The aim is to determine at which biaxial strain in the (001) plane the density of ScInN2 (C2/m) reaches 6.630 g/cm³, within 0.009 g/cm³. This is addressed with calculations at the PBEsol level in the unnamed plane-wave code. Calculations are available only at -2.25, -1.5, -0.75 and 0 %.

At -2.25 %, the starting point, the calculation gives 6.745 g/cm³. The value obtained so far is too high. Since stretching a crystal usually lowers its density, the next setting is -1.5 %, which gives 6.685 g/cm³.

A straight line through the last two runs reaches the target at about -0.81 %. The nearest available setting lies at -0.75 %, where the result is 6.626 g/cm³. This lies within the tolerance, and no further runs are required.